This section searches 13 crystals that contain boron for an effective hole mass of 1.752 mₑ within 0.090 mₑ, calculating one candidate at a time with PBE in VASP 6.6.1. Values of the minimum direct gap are available for every candidate from prior calculations. They are given in the table.

```
candidate      structure  minimum direct gap (eV)
AlGaBP3             Imm2                     0.84
LuB3O6                C2                     5.38
ScBO3               R-3c                     4.13
AlBP2               P3m1                     1.21
Al3B3Bi2SbAs3         Cm                     0.43
Al6GaBP8           P-42m                     1.41
GePbB2O6             R-3                     4.14
Al2Ga2BP5            R3m                     0.77
Na2ZrAlBO6           R3m                     3.01
RbCd2BO3F2           R32                     2.98
PbBIF4             F-43m                     2.84
InB3O6                C2                     3.49
AlB4N5               R3m                     3.94
```

In earlier results for crystals that contain boron, the minimum direct gap and the effective hole mass mostly rise together, a larger minimum direct gap corresponding to a larger effective hole mass. This trend directs the search. Starting with GePbB2O6, one obtains 1.937 mₑ. The result exceeds the target. The next candidate is therefore AlB4N5, whose minimum direct gap is smaller at 3.94 eV. Its result is 0.977 mₑ. This is too low, so a crystal with a larger minimum direct gap is taken next: ScBO3, with a minimum direct gap of 4.13 eV. It gives 1.691 mₑ. The crystal sought has thereby been found, after three runs in total.